Using SIESTA and AM05, the density of 8 crystals that contain sodium is calculated one candidate at a time until a value of 2.582 g/cm³ within 0.200 g/cm³ is found.

Values of mean atomic mass, already known, are tabulated for the candidates below.

| candidate | structure | mean atomic mass (u) |
|---|---|---|
| Na3Ag2Cl5 | C2/m | 46.2 |
| Na2SO4 | Cmcm | 20.3 |
| Na2BrCl | P4/mmm | 40.3 |
| NaAg2 | P6/mmm | 79.6 |
| NaSc2AgTe4 | P4/mmm | 91.4 |
| Na2MoO4 | spinel | 29.4 |
| NaAuO2 | Cmcm | 63.0 |
| NaMgBi | P4/nmm | 85.4 |

Earlier results for crystals that contain sodium show that those with a higher mean atomic mass mostly have a higher density. For crystals that contain sodium, this is used to guide the choice.

The first candidate is NaMgBi, with a calculated density of 4.894 g/cm³. With the result too high, Na3Ag2Cl5 is calculated next, as its mean atomic mass of 46.2 u is lower. The value obtained is 3.534 g/cm³. A lower mean atomic mass is sought because the last value is too high. The candidate Na2MoO4 (29.4 u) is taken and gives 3.541 g/cm³. The value obtained for Na2MoO4 moved in the wrong direction, so the mean atomic mass alone does not decide the outcome. Further candidates are calculated. As the last value lies above the target, Na2SO4, with a lower mean atomic mass of 20.3 u, follows. It yields 2.648 g/cm³. The crystal sought is thereby found, and no further candidates are examined.